Volume per atom of Zn5SeS4 (I-4m2) as a function of biaxial strain in the (001) plane

The aim is to find the biaxial strain in the (001) plane at which the volume per atom of Zn5SeS4 (I-4m2) reaches 21.266 Å³, within 0.040 Å³. This is determined by calculations with optB88-vdW in SIESTA 5.4.2. Calculations are available only at the following settings: -2.4, -1.2, 0, +1.2 and +2.4 %.

The first run, at 0 %, gives 21.094 Å³. The present value is too low. As stretching a crystal usually gives it more volume, the appropriate next setting is +1.2 %. The calculation at this setting gives 21.264 Å³. The result matches the target within the tolerance, and the workflow stops after two runs.